The task is to find a crystal with a bulk modulus of 62.9 GPa, within 7.0 GPa. There are 14 crystals of two elements to choose from. We calculate them one by one with PET-MAD-S 1.6+D3(BJ) in UPET 0.3.1. Earlier calculations give the mean nearest-neighbour distance of each candidate. The table below lists them.

| candidate | mean nearest-neighbour distance (Å) |
|---|---|
| GeC (P6_3mc) | 1.971 |
| ZnS (zinc blende) | 2.322 |
| ZnO (P4_2/mnm) | 1.929 |
| Bi2Te3 (R-3m) | 3.095 |
| Ge3N4 (Fd-3m) | 1.911 |
| CdSe (zinc blende) | 2.641 |
| AuBr (P4_2/ncm) | 2.479 |
| MgI2 (R-3m) | 2.913 |
| GaP (wurtzite) | 2.346 |
| Sb2Se3 (R-3m) | 2.830 |
| In2Te5 (Cmc2_1) | 2.816 |
| MgF2 (fluorite) | 2.122 |
| CaF2 (fluorite) | 2.352 |
| ZnSe (zinc blende) | 2.439 |

We choose the next candidate with a rule from earlier results. For crystals of two elements, the bulk modulus is mostly lower when the mean nearest-neighbour distance is larger. Our first choice is MgF2. The calculated bulk modulus is 124.3 GPa. This lies above the target. So we move to a larger mean nearest-neighbour distance. AuBr has 2.479 Å and gives 21.2 GPa. The straight line through the last two results reaches the target at a mean nearest-neighbour distance of about 2.335 Å, and GaP (2.346 Å) is closest among those left. It gives 82.8 GPa. A linear estimate through the two most recent results gives a mean nearest-neighbour distance of about 2.389 Å. Of the candidates still available, CaF2 lies nearest at 2.352 Å, and its result is 87.7 GPa. The result for CaF2 moved away from the target, against the rule of thumb. So the mean nearest-neighbour distance is not all that counts. We continue the search. Since the result is too high, I moved to a crystal with a larger mean nearest-neighbour distance, namely ZnSe (2.439 Å), which gives 63.4 GPa. So this is the crystal we were looking for.